Search among crystals of space group C2/m for a crystal with the wanted band gap

We search 16 crystals of space group C2/m for a band gap of 1.96 eV, within 0.20 eV, running PBE in Quantum ESPRESSO 7.5 on a single candidate at each step.

Earlier calculations provide the following values of the formation energy for the candidates.

```json
[
  {"candidate": "RbAu3S2", "formation energy (eV/atom)": -0.330},
  {"candidate": "Y2InN3", "formation energy (eV/atom)": -1.040},
  {"candidate": "NaLi3C2O6", "formation energy (eV/atom)": -1.759},
  {"candidate": "AlBP2", "formation energy (eV/atom)": -0.035},
  {"candidate": "Sc2AlCu3O6", "formation energy (eV/atom)": -2.232},
  {"candidate": "WMo5N6", "formation energy (eV/atom)": -0.384},
  {"candidate": "BaSrAl4Ga4", "formation energy (eV/atom)": -0.374},
  {"candidate": "Sc3AlInN5", "formation energy (eV/atom)": -1.256},
  {"candidate": "Al5Co2", "formation energy (eV/atom)": -0.277},
  {"candidate": "Ga4SnO8", "formation energy (eV/atom)": -1.774},
  {"candidate": "NaAg4Br5", "formation energy (eV/atom)": -0.639},
  {"candidate": "HfW3Mo2N6", "formation energy (eV/atom)": -0.482},
  {"candidate": "Na2MnFeF6", "formation energy (eV/atom)": -2.373},
  {"candidate": "Y2O3", "formation energy (eV/atom)": -3.546},
  {"candidate": "Sr2ZrCN4", "formation energy (eV/atom)": 0.310},
  {"candidate": "CuAu", "formation energy (eV/atom)": -0.019}
]
```

The choice follows a trend in earlier results for crystals of space group C2/m: where the formation energy is higher, the band gap is mostly smaller.

1. First, we calculate NaAg4Br5 and obtain 1.08 eV.
2. Too low, so we turn to Sc3AlInN5, whose formation energy of -1.256 eV/atom is lower. It gives 1.13 eV.
3. The result lies below the target. We move to a lower formation energy and take Ga4SnO8 (-1.774 eV/atom), which yields 1.90 eV.

The search therefore ends with this crystal as the one sought.